We want to find the share of Sn replaced by Hf at which SnSe2 (CdI2 type) has a gap between filled and empty levels of 0.076 eV, give or take 0.002 eV. The runs use rVV10 in VASP. Only the settings 0, 5.56, 11.11 and 16.67 % can be computed, and the search is restricted to these values.

We start at 11.11 % and obtain 0.070 eV. The result lies below the target, but a single run says nothing about the direction. A second run at 5.56 % gives 0.075 eV. This meets the target of 0.076 eV within the tolerance, so no further runs are needed.